## Ti4CN3 (Pm-3m): finding the pressure that gives a chosen mean nearest-neighbour distance

The aim here is to find the pressure that gives Ti4CN3 (Pm-3m) a mean nearest-neighbour distance of 2.126 Å, within 0.001 Å. I ran the calculations with PET-MAD-S 1.6 in UPET 0.3.1. The settings are limited to 0, 2.5, 5, 7.5 and 10 GPa, so any run has to use one of them.

I began with a run at 0 GPa and got 2.133 Å. The current value is too high. Pressure usually brings the atoms closer together, so I chose 2.5 GPa as the next setting. It gave 2.126 Å. Since this lies within the tolerance, no further runs were needed. The search took two runs in total.